Worked example: choosing among crystals that contain caesium by maximum zone-centre phonon frequency without LO shift

In this exercise we search among 11 crystals that contain caesium for one whose maximum zone-centre phonon frequency without LO shift is 488.83 cm⁻¹ within 30.00 cm⁻¹. Each candidate is calculated in turn with PET-MAD-S 1.6 in UPET 0.3.1. For each candidate, the volume per atom has been calculated before, and we gather these values in the table below.

```
candidate   structure  volume per atom (Å³)
CsRbPtCl6       F-43m                 29.35
Cs2CdPbH6       Fm-3m                 17.40
Cs2CuBiF6      P4/mmm                 19.30
CsTlI2          P-3m1                 50.25
Cs2NaCl3        P-3m1                 34.44
Cs2InAgBr6      Fm-3m                 33.74
Cs2GeSnI6      P4/mmm                 45.11
Cs4ZnCl6        Im-3m                 41.88
CsRbH2           R-3m                 29.29
CsSnI2Br       P4/mmm                 45.08
CsNaCl2          Cmcm                 30.71
```

For crystals that contain caesium, earlier results indicate that volume per atom and maximum zone-centre phonon frequency without LO shift mostly run against each other. A larger volume per atom tends to mean a smaller value of maximum zone-centre phonon frequency without LO shift, and we let this steer the search.

First we calculate Cs2InAgBr6 and obtain a maximum zone-centre phonon frequency without LO shift of 169.81 cm⁻¹.

We are below the target and therefore move to a smaller volume per atom. For Cs2CdPbH6, at 17.40 Å³, we find 939.62 cm⁻¹.

Joining the last two results by a straight line, we expect the target near a volume per atom of 26.97 Å³. The closest remaining candidate is CsRbH2, at 29.29 Å³, which yields 716.62 cm⁻¹.

Since the result is too high, we choose CsNaCl2, whose volume per atom of 30.71 Å³ is larger. The calculation gives 215.65 cm⁻¹.

The value lies below the target, so the next candidate should have a smaller volume per atom. We take CsRbPtCl6, with 29.35 Å³, and obtain 333.35 cm⁻¹.

Having completed five runs, we can state the outcome of the exercise. The rule of the search, read against the results obtained, requires a volume per atom between 29.29 Å³ and 29.35 Å³ if the crystal is to reach 488.83 cm⁻¹. Since none of the remaining candidates has a volume per atom in that range, the search stops here without a match, the nearest result being 333.35 cm⁻¹ for CsRbPtCl6.